Goal: a transverse speed of sound of 3.547 km/s for Mo (bcc), within 0.004 km/s, by choosing the pressure. Method: PBEsol, run in VASP. Only the settings 0, 2.5, 5 and 7.5 GPa are open to us.

The search starts at 0 GPa, which gives 3.468 km/s. The search starts at the edge of the range of settings. That first value is already too low. So every remaining candidate lies on one side. Next comes 5 GPa. The result is 3.522 km/s. A linear estimate from the last two runs points to about 7.3 GPa. The closest setting we can use is 7.5 GPa. The result there is 3.548 km/s. At 7.5 GPa the result is 3.548 km/s, close enough to 3.547 km/s. We stop here, after three runs.